The task is to find a biaxial strain in the (0001) plane for HfMoTe2S2 (P3m1). At that biaxial strain in the (0001) plane, the density of states near the Fermi level should be 0.377 states/eV per atom, within 0.004 states/eV per atom. Calculations with SCAN in VASP 6.6.1 answer this. These calculations used fixed structures. They had been relaxed earlier with rev-vdW-DF2. The settings at which a calculation may be performed are restricted to -1.6, -0.8, 0, +0.8 and +1.6 %.

The first run is at 0 %. It gives 0.348 states/eV per atom. The value is below the target. The direction is not yet known. A second run at +0.8 % gives 0.324 states/eV per atom. A linear estimate from the last two runs points to about -0.97 %. The run at -0.8 % is the nearest possible. Its value is 0.363 states/eV per atom. Draw a straight line through the last two results. It meets the target near -1.37 %. The closest setting is -1.6 %, which gives 0.375 states/eV per atom. The value is close enough to the target. No further runs are needed.

Here are all the runs described above. They are listed in the order they were made.

```
strain (%)	DOS within 0.2 eV of the Fermi level (states/eV per atom)
0	0.348
0.8	0.324
-0.8	0.363
-1.6	0.375
```